We determine the strain along [001] under uniaxial stress at which BaTiO3 (Amm2) has a maximum zone-centre phonon frequency without LO shift of 539 cm⁻¹. The tolerance is 2 cm⁻¹. Calculations use PBEsol as implemented in VASP. Calculations are available only at -1.5, -0.75, 0, +0.75 and +1.5 %.

We begin with 0 %, which gives 520 cm⁻¹.

This is below the target. We probe a second setting, -1.5 %, to find the trend. The result is 503 cm⁻¹.

A straight line through the last two runs reaches the target near +1.68 %. The nearest available setting is +1.5 %. It gives 538 cm⁻¹.

This is within the tolerance, so no further run is needed.